Task: find the strain along [100] under uniaxial stress at which the transverse strain of Si5Ge3 (Cm) reached -0.27 %, within 0.03 %. Calculations were run with PBEsol in the unnamed code. We could run the calculations at -1.5, -0.75, +0.75 and +1.5 %, and at no other settings.

The series began at -0.75 %, with a result of 0.14 %. The value so far was too high. Since a crystal that is stretched in one direction usually shrinks across it, the next run used +0.75 %, on the side this pointed to, and gave -0.13 %. From a straight line through the last two points, the target lay at about +1.53 %. At +1.5 %, the nearest available setting, the result was -0.27 %. The result lay within the tolerance, so the search stopped there.

The runs were as follows, in the order they were done.

```
strain (%)  transverse strain (%)
-0.75                        0.14
0.75                        -0.13
1.5                         -0.27
```